**Finding the strain along [11-20] under uniaxial stress that gives LiGaO2 (R-3m) a target band gap**

At which strain along [11-20] under uniaxial stress does the band gap of LiGaO2 (R-3m) come to 4.87 eV, within 0.01 eV? Calculations with r2SCAN in VASP answer the question. Runs exist only at the following settings: -1.2, 0, +1.2 and +2.4 %.

At 0 %, the first calculation yields 4.82 eV.

That is too low, and one run does not show which way to go, so a second run follows at +1.2 %. It gives 4.72 eV.

The direction is wrong. A run on the opposite side, at −1.2 %, gives 4.86 eV.

The target, 4.87 eV, is reached within the tolerance, and the search stops.